The question here is at which share of Cr replaced by Mo the lattice parameter a of NbCr2 (cubic Laves) reaches 7.068 Å, within 0.030 Å. It is answered with r2SCAN calculations in the unnamed code. Calculations for this entry are available only at 0, 25, 50, 75 and 100 %.

The opening run is made at 100 % and comes out at 7.431 Å. Too high at the extreme setting, so the next run moves inward. At 50 % the result is 7.187 Å. Taking a straight line through the previous two runs, the target falls at about 26 %, and the closest setting that can be used, 25 %, produces 7.054 Å. The answer is therefore 25 %, with a value of 7.054 Å, reached in three runs.